This search asks which of 11 crystals with the rock-salt structure has a lattice parameter a of 4.587 Å, within 0.060 Å. We calculate the lattice parameter a with PBE+D4 in VASP 6.6.1, one candidate at a time.

The mean atomic mass is available in advance for every candidate and appears in the table below.

| candidate | mean atomic mass (u) |
|---|---|
| LiH | 4.0 |
| HfB | 94.7 |
| TiC | 29.9 |
| InP | 72.9 |
| CdO | 64.2 |
| GaN | 41.9 |
| EuS | 92.0 |
| YAs | 81.9 |
| CoO | 37.5 |
| ZrC | 51.6 |
| CdS | 72.2 |

Among crystals with the rock-salt structure, a higher mean atomic mass mostly goes with a larger lattice parameter a, according to earlier results. The search uses this to pick candidates. For CoO, the first candidate, the calculation yields 4.213 Å. The result falls short of the target. We pick ZrC, with a higher mean atomic mass of 51.6 u, and obtain 4.687 Å. A linear estimate through the last two results gives a mean atomic mass of about 48.6 u for the target. GaN, at 41.9 u, comes closest among those left and yields 4.225 Å. The results so far and the search rule suggest that the wanted crystal should have a mean atomic mass between 41.9 u and 51.6 u. No untried candidate falls in this range, so the search stops here. Across three runs, the closest value is 4.687 Å, for ZrC.